**Search over biaxial strain in the (001) plane for a target band gap in HfTiO4 (Pnc2)**

This entry records the search for the biaxial strain in the (001) plane at which the band gap of HfTiO4 (Pnc2) reaches 3.21 eV, within 0.01 eV. Each run is a PBE calculation performed in GPAW. Calculations are available only at the following settings: -2.4, -1.2, 0, +1.2 and +2.4 %.

The initial setting is 0 %, and the corresponding result is 3.12 eV. The result lies below the target. To establish the direction of the trend, a second run is performed at +1.2 %, with the result 3.01 eV.

A straight line through the last two runs reaches the target at about -1.0 %. The nearest available setting is -1.2 %, which gives 3.19 eV. The direction of the last step was correct, but its size was too small. Continuing in the same direction, the run at -2.4 % gives 3.21 eV. This value meets the target of 3.21 eV within the tolerance, which concludes the search.